### Finding the pressure that gives Ga2CdS4 (I-4) a wanted effective hole mass

The aim is to find the pressure at which Ga2CdS4 (I-4) has an effective hole mass of 0.549 mₑ, to within 0.006 mₑ. Runs are made with TASK in GPAW 26.7.0. All structures used here come from an earlier relaxation with PBEsol. The calculations are limited to 0, 1.5, 3 and 6 GPa, and no other settings are possible.

Starting at 0 GPa, the value comes out as 0.574 mₑ. First run: extreme setting, value too high. Only the settings on one side remain, so 3 GPa comes next. Result: 0.498 mₑ. The linear estimate from the last two runs is about 1.0 GPa. The nearest setting that can be used is 1.5 GPa. It gives 0.548 mₑ. The result falls within the tolerance. No further runs are needed.